We look for a crystal among 10 crystals that contain aluminium whose elastic constant C11 is 146.60 GPa, to within 5.00 GPa. Each candidate is calculated separately with PET-OMat-S, using UPET. Previous calculations provide the formation energy of all candidates, and we summarise them in the table that follows.

| candidate | structure | formation energy (eV/atom) |
|---|---|---|
| La2AlGaNi8 | P-6m2 | -0.418 |
| Al2SbAs | R3m | -0.277 |
| TiAl2Ru3 | P-3m1 | -0.714 |
| Nb3Mn3Al2 | R3m | -0.133 |
| Al3Ga2As4N | I-4m2 | -0.410 |
| Al6Ni2CuPt | P3m1 | -0.610 |
| AlIn3P4 | P-43m | -0.325 |
| AlGa2AsP2 | I-4m2 | -0.453 |
| AlGaPt | R-3m | -0.745 |
| TiAlAg2 | P4/mmm | -0.036 |

Previous results for crystals that contain aluminium suggest a rule we can use here: a higher formation energy mostly comes with a lower elastic constant C11. We pick candidates accordingly.

We start with La2AlGaNi8 and obtain an elastic constant C11 of 182.79 GPa.

Too high. The next candidate should have a higher formation energy, so we take Al2SbAs, whose formation energy is -0.277 eV/atom. Result: 103.65 GPa.

Linear estimate from the last two points: a formation energy of about -0.354 eV/atom. The closest remaining candidate is AlIn3P4, at -0.325 eV/atom, and it yields 94.49 GPa.

Contrary to the rule of thumb, AlIn3P4 took us further from the target. The formation energy evidently does not decide everything, and the search goes on. We are below the target and go to a lower formation energy: the calculation for Al3Ga2As4N, with a formation energy of -0.410 eV/atom, yields 143.64 GPa.

That meets the target of 146.60 GPa, so the search stops with this crystal.